We have 14 crystals that contain germanium and want the one whose band gap is 1.28 eV, give or take 0.10 eV. Each candidate is calculated separately with PBEsol in Quantum ESPRESSO. From earlier calculations we already know the mean nearest-neighbour distance of each candidate:

| candidate | mean nearest-neighbour distance (Å) |
|---|---|
| Li4Al4SiGe3 (P-43m) | 2.56 |
| NiPtSiGe (Pmc2_1) | 2.34 |
| FeCo2Ge (Heusler) | 2.45 |
| TiSiGe2O8 (Cmmm) | 1.84 |
| ZnGeAs2 (I-42d) | 2.44 |
| Hf2GeN4 (R3m) | 1.97 |
| Mg4SiGe3Se12 (R3) | 2.48 |
| TiGeO4 (Cmmm) | 1.91 |
| WGe2 (I4/mmm) | 2.67 |
| Nb2GeAs (P6_3/mmc) | 2.57 |
| Zr4GeO10 (I4/mmm) | 2.17 |
| Ge2N2O (Imm2) | 1.79 |
| GeO2 (I4/mmm) | 1.72 |
| GePb3Te4 (P4/mmm) | 3.09 |

Earlier results for crystals that contain germanium show that those with a larger mean nearest-neighbour distance mostly have a smaller band gap. That is a useful guide when choosing the next candidate. First up is Hf2GeN4, with a band gap of 0.35 eV. The result is below the target, so I moved to a crystal with a smaller mean nearest-neighbour distance, namely GeO2 (1.72 Å). That gives 2.91 eV. A straight line through the last two results puts the target at a mean nearest-neighbour distance of about 1.88 Å. Of the remaining candidates, TiGeO4 comes nearest (1.91 Å), and it gives 1.25 eV. So this crystal is the one, found after three runs.